Which of the crystals that contain zirconium has the required density

We seek, among 13 crystals that contain zirconium, a crystal whose density is 6.3 g/cm³ to within 0.2 g/cm³. Each candidate is calculated in turn using r2SCAN in VASP. The table lists the known mean atomic mass of every candidate.

| candidate | mean atomic mass (u) |
|---|---|
| ZrTiVN3 (P-3m1) | 38.7 |
| ZrTi2MoGe4 (C2/m) | 71.7 |
| ZrSi3O8 (P-4m2) | 25.3 |
| CaZrIn2O6 (R32) | 45.7 |
| Zr5Sn4 (P6_3/mcm) | 103.4 |
| Zr3Ta2Si3 (P6_3/mcm) | 90.0 |
| Zr3MoN4 (P-6m2) | 53.2 |
| ZrHfMo2N4 (Pmm2) | 64.7 |
| Zr2TiMoSi8 (Amm2) | 45.9 |
| Zr2HfCo6Si6 (C2/m) | 58.9 |
| ZrHf2TaSi4 (Pmmm) | 92.7 |
| ZrTaAlC (P-3m1) | 77.8 |
| ZrSiO4 (I4_1/a) | 30.6 |

In earlier results for crystals that contain zirconium, crystals with a higher mean atomic mass mostly have a higher density. This rule, which applies to crystals that contain zirconium, directs the search.

We begin with ZrTi2MoGe4 and obtain 6.7 g/cm³. The result exceeds the target. We therefore choose ZrHfMo2N4, whose mean atomic mass is lower (64.7 u), and obtain 9.9 g/cm³. Contrary to the expected trend, ZrHfMo2N4 lies further from the target. The mean atomic mass alone does not decide the outcome, and we proceed. We are above the target. So we look for a lower mean atomic mass. ZrSiO4, at 30.6 u, gives 5.1 g/cm³. A linear estimate based on the last two runs points to a mean atomic mass of about 39.1 u. ZrTiVN3, at 38.7 u, is the nearest remaining choice and gives 6.4 g/cm³. The condition is satisfied, and the search is complete after four runs.